### Crystals of three elements: locating a target minimum direct gap

We seek, among 9 crystals of three elements, a crystal whose minimum direct gap is 2.14 eV to within 0.20 eV. Each candidate is calculated in turn using DD-PBE0 in the unnamed code. The geometries used here come from an earlier relaxation with r2SCAN.

For all candidates, the mean atomic mass is available beforehand:

| candidate | mean atomic mass (u) |
|---|---|
| HfRhBi (half-Heusler) | 163.46 |
| AlCuSe2 (I-42d) | 62.12 |
| AlAuSe2 (I-42d) | 95.47 |
| AlAuS2 (I-42d) | 72.02 |
| ScCuS2 (I-42d) | 43.16 |
| YNbO4 (C2/m) | 40.97 |
| AlGaSe5 (I-4) | 70.22 |
| NbAlO4 (C2/m) | 30.65 |
| LaNbO4 (C2/m) | 49.30 |

Earlier results for crystals of three elements show that those with a higher mean atomic mass mostly have a smaller minimum direct gap. This guides the choice of the next candidate.

1. A first calculation, for LaNbO4, yields a minimum direct gap of 5.83 eV.
2. The value exceeds the target, so the choice moves to a higher mean atomic mass. AlAuSe2 (95.47 u) gives 0.91 eV.
3. A linear estimate based on the last two runs points to a mean atomic mass of about 83.93 u. AlAuS2, at 72.02 u, is the nearest remaining choice and gives 1.86 eV.
4. Linear estimate from the last two points: a mean atomic mass of about 65.11 u. The closest remaining candidate is AlCuSe2, at 62.12 u, which gives 2.10 eV.

The search therefore ends with this crystal.